The question is which of 9 crystals of space group I-42d has a density of 5.0 g/cm³, to within 0.1 g/cm³. Candidates are calculated one after the other with PBE+D3 in CP2K 2026.2. The candidates and their known mean atomic masses are listed below.

```
candidate  mean atomic mass (u)
AgGaS2                     60.4
SnO2                       50.2
GaCuS2                     49.3
InAgSe2                    95.2
GaCuSe2                    72.8
GaCuTe2                    97.1
LiInSe2                    69.9
CdSiAs2                    72.6
MgSiAs2                    50.6
```

For crystals of space group I-42d, those with a higher mean atomic mass have mostly shown a higher density in earlier results. The choice of the next candidate follows this pattern.

For the first candidate, SnO2, the density is 3.8 g/cm³. This result is too low. A crystal with a higher mean atomic mass is taken next. This is GaCuSe2, with a mean atomic mass of 72.8 u, and it gives 5.5 g/cm³. A linear estimate from the last two results places the target near a mean atomic mass of 66.2 u. The closest remaining candidate is LiInSe2, at 69.9 u. Its result is 4.5 g/cm³. Drawing a straight line through the two latest results gives a mean atomic mass of roughly 71.3 u. Among those left, CdSiAs2 lies nearest, at 72.6 u. It yields 5.0 g/cm³. It meets the target of 5.0 g/cm³ within the tolerance. The search ends after four runs.